### Matching a target maximum zone-centre phonon frequency without LO shift within a set of crystals that contain palladium

We have 12 crystals that contain palladium and want the one with a maximum zone-centre phonon frequency without LO shift of 137 cm⁻¹, allowing 10 cm⁻¹. The maximum zone-centre phonon frequency without LO shift is calculated with r2SCAN in the unnamed code for one candidate at a time.

The following table shows the volume per atom for all candidates, known from earlier calculations.

| candidate | volume per atom (Å³) |
|---|---|
| LaPd2Ge2 (I4/mmm) | 19.5 |
| Li2PdSe2 (Immm) | 21.3 |
| PdTe (NiAs type) | 21.8 |
| Ag3Pd (I4/mmm) | 16.6 |
| Li2PdO2 (Immm) | 10.3 |
| AuPd2Sn (P4/mmm) | 16.9 |
| Cu2PdSn (P-6m2) | 16.7 |
| PdPtGe (I-4m2) | 16.5 |
| Ti2Pd (I4/mmm) | 15.9 |
| Th2Pd (I4/mcm) | 26.6 |
| CuPd2Sb (P3m1) | 17.0 |
| Pd2Si (P-62m) | 14.1 |

Earlier results for crystals that contain palladium show that those with a larger volume per atom mostly have a lower maximum zone-centre phonon frequency without LO shift. We use this to guide the choice. Starting with LaPd2Ge2, we get a maximum zone-centre phonon frequency without LO shift of 218 cm⁻¹. The result is above the target. We therefore pick a crystal with a larger volume per atom, Li2PdSe2 (21.3 Å³), and get 421 cm⁻¹. Unexpectedly, Li2PdSe2 lands further from the target than before. The volume per atom alone does not decide the result. We keep searching. Since we are above the target, we move to a larger volume per atom and try Th2Pd, with a volume per atom of 26.6 Å³. This gives 134 cm⁻¹. This is within the tolerance, so this crystal is the one we were looking for.